## Finding the share of S replaced by Se that sets the lattice parameter b of MnPtS4 (single layer)

This search finds the share of S replaced by Se for which the lattice parameter b of MnPtS4 (single layer) equals 6.2188 Å within 0.0100 Å. Calculations: MACE-MPA-0, MACE 0.3.16. Calculations exist for 0, 25, 50, 75 and 100 % and for no other settings.

First run: 25 %, giving 6.0766 Å. This is too low. One run does not show which way to go, so we try 0 %. It gives 5.9619 Å. A straight line through the last two points gives about 56 %. The nearest available setting is 50 %. It yields 6.1971 Å. Still short of the target. We go on to 100 %, which gives 6.3322 Å. At 50 % and 100 % the value is on opposite sides of the target. A run at 75 % gives 6.2588 Å. Neighbouring settings 50 % and 75 % bracket the target of 6.2188 Å. Neither result is close enough. The nearer one is 50 %, with 6.1971 Å. A straight line between them meets the target at about 59 %.